Share of S replaced by Se and the formation energy of CuAg2C3S3N3 (Cm)

This part of the data set records a search for the share of S replaced by Se that brings the formation energy of CuAg2C3S3N3 (Cm) to 0.32 eV/atom, to within 0.01 eV/atom, using calculations with PBEsol in the unnamed plane-wave code. Because runs are possible only at 0, 33.3, 66.7 and 100 %, any setting outside this list lies beyond what the data set can address.

At 0 %, the starting point, the calculation yields 0.24 eV/atom. The search began at one end of the settings, where the result turned out too low. Only one direction was left open after that, and the following run, at 66.7 %, gave 0.32 eV/atom. As this lies within the tolerance of the target, the search ended at this point.